A minimum direct gap of 0.564 eV, within 0.050 eV, is the target of this search among 9 films with (11-20) faces that contain nitrogen. For each candidate, the minimum direct gap is obtained from a separate PBEsol calculation in the unnamed code. Earlier calculations provide the mean nearest-neighbour distance for each candidate. These values are collected below.

| candidate | crystal structure | film | mean nearest-neighbour distance (Å) |
|---|---|---|---|
| In5As3N2(11-20) | R3m | 5.9 Å | 2.32 |
| In5P3N2(11-20) | R3m | 7.8 Å | 2.27 |
| In2AsN(11-20) | R3m | 5.8 Å | 2.24 |
| ScGa2InN4(11-20) | P3m1 | 5.0 Å | 1.95 |
| YAlInN3(11-20) | P3m1 | 8.1 Å | 2.05 |
| Sc3AlN4(11-20) | R-3m | 6.2 Å | 2.00 |
| Zn7Al7P5S7N2(11-20) | – | 13 Å, N at the surface | 2.18 |
| Hf2CN4(11-20) | P-3m1 | 8.8 Å | 1.70 |
| In4As2PN(11-20) | R3m | 10.2 Å | 2.41 |

Earlier results for films with (11-20) faces that contain nitrogen show that those with a larger mean nearest-neighbour distance mostly have a smaller minimum direct gap. This is used to guide the choice of candidates.

For In4As2PN(11-20), the first candidate, the calculated minimum direct gap is 0.398 eV. This result is below the target, so a crystal with a smaller mean nearest-neighbour distance is taken next: In5P3N2(11-20), whose mean nearest-neighbour distance is 2.27 Å. It gives 0.725 eV. Drawing a straight line through the last two points, the target should sit near a mean nearest-neighbour distance of 2.34 Å. In5As3N2(11-20) is nearest among those left, with 2.32 Å, and comes out at 0.535 eV. This crystal is therefore accepted as the one looked for, and the search is concluded.